## Picking one of the crystals of space group I-42d by its band gap

Out of 10 crystals of space group I-42d, I wanted one whose band gap came to 0.51 eV within 0.06 eV. I ran LDA calculations in ABINIT 10.8.3, one candidate after another. For each candidate, the volume per atom from earlier calculations is shown in the table.

```
candidate  volume per atom (Å³)
Ga2AsP                   20.705
MgSnAs2                  26.758
GaInN2                   12.881
AlCuTe2                  26.087
ScInN2                   14.390
InBN2                     9.329
MgGeAs2                  23.916
MgSiAs2                  22.700
Ga2SbP                   23.190
Ga2BiP                   24.350
```

I relied on a trend seen in earlier results for crystals of space group I-42d: a larger volume per atom mostly came with a smaller band gap. My first pick was Ga2SbP, with a result of 0.88 eV. The result was above the target, so the next candidate needed a larger volume per atom. I chose MgSnAs2 (26.758 Å³), which gave 0.50 eV. The answer was MgSnAs2, at 0.50 eV against a target of 0.51 eV, found after two runs.